At which biaxial strain in the (001) plane does the strain normal to the plane of GaAs (zinc blende) come to 1.828 %, within 0.200 %? Calculations with bond-order in LAMMPS are used to answer this. Calculations are available only at the following settings: -2, -1, +1 and +2 %.

Run 1 is made at +1 % and gives -0.907 %. It is known that a crystal that is stretched in a plane usually gets thinner across it. As the value was too low, the search moved to -1 %, and the result was 0.911 %. From a straight line through the two latest runs, the target lies at about -2.0 %. The nearest setting available is -2 %. It gives 1.832 %. This is within the tolerance, and the search was stopped after three runs.